**Finding the biaxial strain in the (100) plane at which LaAgSb2 (P4/nmm) has the desired strain normal to the plane**

At what biaxial strain in the (100) plane does the strain normal to the plane of LaAgSb2 (P4/nmm) reach 2.117 %, within 0.200 %? This is determined by calculations with PET-OMAD-S in UPET. The runs are restricted to the settings -2.4, -1.2, +1.2 and +2.4 %. Intermediate values cannot be computed.

The initial run at +2.4 % gives a value of -2.014 %. It is known that a crystal that is stretched in a plane usually gets thinner across it. With the current value too low, this points to -1.2 % as the next setting, which gives 1.060 %.

The last two runs, joined by a straight line, point to about -2.4 %. At -2.4 %, the nearest setting available, the result is 2.137 %. The target is 2.117 %, and this result falls within the tolerance. The search ends after three runs.

The table below records each run in the order performed.

| strain (%) | normal strain (%) |
|---|---|
| 2.4 | -2.014 |
| -1.2 | 1.060 |
| -2.4 | 2.137 |